The aim is to find the biaxial strain in the (0001) plane at which the volume per atom of Mg4Te3Se (P3m1) reaches 30.12 Å³, within 0.02 Å³. This is determined by a series of LDA calculations in Quantum ESPRESSO 7.5. Calculations are available only at the following settings: -1.5, -1, -0.5 and 0 %.

Starting at 0 %, one obtains 30.46 Å³.

So far the value is too high. It is known that stretching a crystal usually gives it more volume. The search therefore moves to −1 %, and the result is 30.13 Å³. The target of 30.12 Å³ is thereby met within the tolerance, and the search stops here.